Target: in-plane stress of -1.04 GPa for TiWAs2 (Imm2), within 0.20 GPa. Setting to vary: biaxial strain in the (010) plane. Calculations with PET-OMat-S in UPET 0.3.1. We can compute at -1, -0.5, +0.5 and +1 % and at no other settings.

Initial setting -1 %. Got -2.30 GPa. The result is too low. From physics, more stretching needs more tensile stress. So the search goes to -0.5 %. It gives -1.15 GPa. This meets the target of -1.04 GPa. Done after two runs.